Finding a crystal with the right Young's modulus among crystals of space group P2/m that contain sulfur

The task is to pick, from 12 crystals of space group P2/m that contain sulfur, the one whose Young's modulus is 52.74 GPa within 0.80 GPa. We work through the candidates one by one, using PBE+D3(BJ) in the unnamed plane-wave code. From earlier calculations, we already know the mean nearest-neighbour distance of each candidate. They are listed here.

| candidate | mean nearest-neighbour distance (Å) |
|---|---|
| TiPtS4 | 2.4078 |
| Sb4Te3S3 | 2.7683 |
| NbSnS4 | 2.4939 |
| TaSnS4 | 2.4871 |
| WSnS4 | 2.4374 |
| HfPtS4 | 2.4446 |
| ZrPtSe2S2 | 2.4972 |
| Bi4Se3S3 | 2.8105 |
| In4Te3S3 | 2.6893 |
| PtSnS4 | 2.4299 |
| Bi4Te3S3 | 2.8593 |
| GeSeS | 2.4739 |

For crystals of space group P2/m that contain sulfur, earlier results suggest that a larger mean nearest-neighbour distance usually goes with a lower Young's modulus. This helps us decide which candidate to try.

To begin, we take PtSnS4, which gives 73.83 GPa.

We are above the target, so we go to Bi4Se3S3, whose mean nearest-neighbour distance of 2.8105 Å is larger. This gives 57.64 GPa.

The result is above the target. Following the rule of thumb, we move to a larger mean nearest-neighbour distance and choose Bi4Te3S3 (2.8593 Å), which gives 52.94 GPa.

This crystal matches the target closely enough, and the search is complete.